Which of 10 crystals of three elements has an elastic constant C13 of 28.7 GPa, within 1.0 GPa? We calculate the elastic constant C13 with Stillinger-Weber in LAMMPS, one candidate at a time. Earlier calculations supply the mean nearest-neighbour distances listed here for all candidates.

```
candidate  structure  mean nearest-neighbour distance (Å)
Zn3Te2S         P3m1                               2.4975
Zn5TeS4        I-4m2                               2.3929
Cd2HgSe3        P3m1                               2.6217
HgCdTe2          R3m                               2.7993
ZnCdTe2        I-42d                               2.6900
Zn5Cd3S8        P3m1                               2.3735
Hg7Se2S5         R3m                               2.5514
Zn4HgS5          R3m                               2.3524
HgCdTe2         P3m1                               2.7995
Hg4Te3Se        P3m1                               2.7326
```

Among crystals of three elements, earlier results show that a larger mean nearest-neighbour distance mostly goes with a lower elastic constant C13. This guides the choice.

1. The candidate Hg4Te3Se goes first and gives 31.9 GPa.
2. Since the value is too high, we choose HgCdTe2 (R3m), whose mean nearest-neighbour distance is larger at 2.7993 Å. Its result is 28.8 GPa.

The value falls within the tolerance, which makes this the crystal the search looks for.